Selecting among crystals of the CdI2 type by elastic constant C11

Among 12 crystals of the CdI2 type, one with an elastic constant C11 of 308.40 GPa, within 10.00 GPa, is wanted. Calculations with PET-OMat-S in UPET treat one candidate at a time. Earlier calculations give the mean nearest-neighbour distance of every candidate. These values are collected in the following table.

| candidate | mean nearest-neighbour distance (Å) |
|---|---|
| Al2Au | 2.691 |
| VCo2 | 2.488 |
| Ni2Rh | 2.519 |
| SrSi2 | 2.677 |
| Hf2C | 2.274 |
| Al2Co | 2.459 |
| LiCu2 | 2.574 |
| Al2Cd | 2.892 |
| Nb2C | 2.204 |
| Cu2Ir | 2.577 |
| Nb2Ge | 2.667 |
| NaGe2 | 2.735 |

Among crystals of the CdI2 type, a larger mean nearest-neighbour distance has in earlier results mostly gone together with a lower elastic constant C11. The search draws on this tendency.

We begin with LiCu2, which gives 150.30 GPa. The result falls short of the target. We therefore turn to Hf2C, whose mean nearest-neighbour distance of 2.274 Å is smaller. Its value is 311.48 GPa. This value is close enough to the target of 308.40 GPa. The search among the crystals ends here.